We used SIESTA 5.4.2 with revPBE to work out which biaxial strain in the (10-10) plane gave InAgPCl (P3m1) a density of 4.12 g/cm³, allowing 0.01 g/cm³ either way. Only the settings 0, +1.5, +3 and +4.5 % are admissible for the calculations.

The first run, at 0 %, gave 4.20 g/cm³.
Since stretching a crystal usually lowers its density, and our value was too high, we went to +1.5 % next. It came out at 4.12 g/cm³.
That landed within the tolerance, which ended the search.